## Tuning the band gap of Ga2AsP (P3m1) by biaxial strain in the (10-10) plane

For Ga2AsP (P3m1), we seek the biaxial strain in the (10-10) plane giving a band gap of 1.23 eV, with a tolerance of 0.02 eV, from G0W0@PBE calculations carried out in VASP. Structural relaxation had been carried out with PBEsol before the present calculations. Calculations are available only at -3, -2, -1 and 0 %.

At -2 %, the first calculation yields 1.38 eV. This is above the target, and a single run does not show which way to move, so a second run is made at 0 %. It gives 1.56 eV. A straight line through the two most recent points meets the target near -3.7 %. The run at -3 %, the nearest possible setting, yields 1.24 eV. With this, the search for 1.23 eV is complete after three runs.